Selecting one of the crystals that contain niobium by its formation energy

I looked for a crystal among 12 crystals that contain niobium with a formation energy of -2.728 eV/atom, within 0.080 eV/atom, calculating the formation energy for one candidate at a time with PBE in CP2K.

From earlier calculations, I have the following values of mean nearest-neighbour distance for the candidates.

| candidate | mean nearest-neighbour distance (Å) |
|---|---|
| NbC (WC type) | 2.28 |
| HfNb3O8 (Cmmm) | 2.05 |
| NbIr (P4/mmm) | 2.82 |
| Li3NbTe3S (R3m) | 2.49 |
| HfNbC2 (P-3m1) | 2.31 |
| Nb2Pb2O7 (Fd-3m) | 2.11 |
| Hf2NbC3 (Immm) | 2.28 |
| Zr2NbN3 (P-3m1) | 2.27 |
| Nb2Mo4N3 (C2/m) | 2.10 |
| NbVC2 (P4/mmm) | 2.17 |
| Nb3Co12W (P4/mmm) | 2.54 |
| Nb3Pb (Cu3Au type) | 3.03 |

For crystals that contain niobium, earlier calculations show that the formation energy mostly rises with the mean nearest-neighbour distance: a larger mean nearest-neighbour distance usually comes with a higher formation energy. This guided my choice.

1. Starting with Nb3Co12W, I obtain -0.089 eV/atom.
2. Since the result exceeds the target, the next candidate has a smaller mean nearest-neighbour distance. I took HfNb3O8 (2.05 Å) and obtained -2.720 eV/atom.

That is within the tolerance of the target, and I stopped the search at this crystal.